The question for this part of the work was which of 16 crystals of three elements reaches a minimum direct gap of 0.873 eV, within 0.060 eV. We answered it with HSE06 calculations in VASP 6.6.1, one candidate after another. Before these calculations, the crystal structures had been relaxed with rVV10.

Below, each candidate appears with its mean atomic mass, which was available from the outset.

```
candidate          mean atomic mass (u)
HfIn2Se3 (P2_1/m)                107.51
SnPbO2 (Cmc2_1)                   89.48
W3MoSe8 (P-6m2)                  106.60
CdSn5S6 (Pm)                      74.86
Ge2Sb2Te5 (P-3m1)                114.09
Y2Ge2Te5 (P-3m1)                 106.79
Mo4Te7Se (Pm)                    113.00
ZnPbSe2 (P3m1)                   107.63
GeBi2Te4 (R-3m)                  143.00
GeSnS2 (Pmn2_1)                   63.86
W3MoS8 (P-6m2)                    75.33
ZnPbTe2 (P3m1)                   131.94
ZnPbS2 (P3m1)                     84.17
SnSb2Te4 (R-3m)                  124.66
GeSnS2 (Pmc2_1)                   63.86
Ge3Sn5O8 (Cm)                     58.71
```

Within crystals of three elements, earlier results show the mean atomic mass and the minimum direct gap moving in opposite directions for the most part, with a higher mean atomic mass mostly meaning a smaller minimum direct gap, and this informed the order of the search.

The first candidate was W3MoSe8, whose minimum direct gap came out as 1.550 eV. That was higher than wanted, so the search continued with ZnPbTe2, which has a higher mean atomic mass at 131.94 u. Its result was 1.865 eV. The value for ZnPbTe2 went the wrong way, contrary to the rule we had assumed, so other influences besides the mean atomic mass must play a part. We kept searching. Since the value lay above the target, the next candidate was GeBi2Te4, which has a higher mean atomic mass of 143.00 u, and its calculation returned 0.887 eV. With this result the sought crystal had been found, and no further candidates were examined.